The question is which thickness of a hydrogen-capped film with (110) faces brings the minimum direct gap of SiC (zinc blende) to 1.89 eV, with a tolerance of 0.03 eV. It is answered with PBEsol calculations in VASP 6.6.1. Only the following settings can be computed: 6.2, 7.7, 9.2 and 10.8 Å.

The first run, at 10.8 Å, gives 1.78 eV. Starting from an extreme setting gave a value that is too low. That leaves settings on one side only, and the next run, with 9.2 Å, gives 1.90 eV. The value falls inside the tolerance, which ends the search.